This study searches for the pressure that brings the lattice parameter a of ZrC (NiAs type) to 3.30 Å, to within 0.01 Å, using r2SCAN calculations in the unnamed code. Runs can be performed at 0, 5, 10 and 15 GPa, and at no settings in between.

We start at 0 GPa, where the calculation yields 3.37 Å. At this point the result is too high. It is known that pressure usually shortens the lattice parameters. This points the search toward 10 GPa, where the value is 3.32 Å. From the last two runs, a linear estimate puts the target at about 14.0 GPa. The closest setting available is 15 GPa, and there the result is 3.30 Å. The value is close enough to the target, and the search ends after three runs.